## Searching among crystals of two elements for a given elastic constant C44

This section searches 10 crystals of two elements for a crystal with an elastic constant C44 of 97.22 GPa, to within 3.00 GPa. Each candidate in turn is calculated in LAMMPS 22 Jul 2025 with MEAM.

As a starting point, the mean nearest-neighbour distance of each candidate is taken from earlier calculations and shown in the table.

| candidate | structure | mean nearest-neighbour distance (Å) |
|---|---|---|
| LiMg2 | P-3m1 | 3.0623 |
| ZrAg | P4/nmm | 2.9122 |
| Fe7Ni2 | P-31m | 2.5333 |
| V8Pt | I4/mmm | 2.6176 |
| CuAg | R-3m | 2.6843 |
| Fe4Ni | I4/mmm | 2.4674 |
| Co3Pd | P-3m1 | 2.5289 |
| Co3Pd2 | R-3m | 2.5590 |
| MgAl7 | R-3m | 2.8551 |
| Al3Co | P4/mmm | 2.5841 |

Previous results for crystals of two elements indicate that a larger mean nearest-neighbour distance mostly comes with a lower elastic constant C44. Candidates are chosen with this in mind.

The first candidate is Al3Co, whose elastic constant C44 comes out at 51.84 GPa.

Below the target as it is, this result calls for a crystal with a smaller mean nearest-neighbour distance. The choice falls on Fe4Ni, with 2.4674 Å, which gives 110.79 GPa.

A linear estimate from the two latest results places the target near a mean nearest-neighbour distance of 2.4943 Å. Among the remaining candidates, Co3Pd (2.5289 Å) is closest, and its result is 75.88 GPa.

No further candidate remains whose mean nearest-neighbour distance lies between 2.4674 Å and 2.5289 Å, the range in which the results so far and the rule of the search locate a crystal with 97.22 GPa. The best approach to it was made by Fe4Ni, at 110.79 GPa, and the search is concluded.